Here's the question: at which share of Ga replaced by Al does the refractive index at 589 nm of Ga2TeSeS (Cc) reach 2.43, to within 0.01? We answer it with r2SCAN (shifted to the HSE12 gap) calculations in VASP. The runs available to us cover 0, 25, 50, 75 and 100 %, and nothing in between.

First we try 25 %, which gives 2.56. Higher than we want. A single run can't show the direction, so we take 0 % next and get 2.60.

That step went the wrong way, so we go to the other side, 75 %, and get 2.43. So we are within the tolerance of the target and can stop here.